Which strain along [0001] under uniaxial stress gives GaN (wurtzite) the right minimum direct gap

Here we're looking for the strain along [0001] under uniaxial stress that gives GaN (wurtzite) a minimum direct gap of 3.255 eV, within 0.004 eV. The calculations are done with HSE06@PBE in GPAW 26.7.0. For the structures, we started from ones relaxed with PBEsol. Keep in mind that the choices are -2, -1, 0, +1 and +2 %. We can't do a run at any other setting.

The first run, at 0 %, gives 3.208 eV. We're under the target. To see which way things go, we try −1 %, and that gives 3.253 eV. That's within the tolerance of the target, so we can stop here.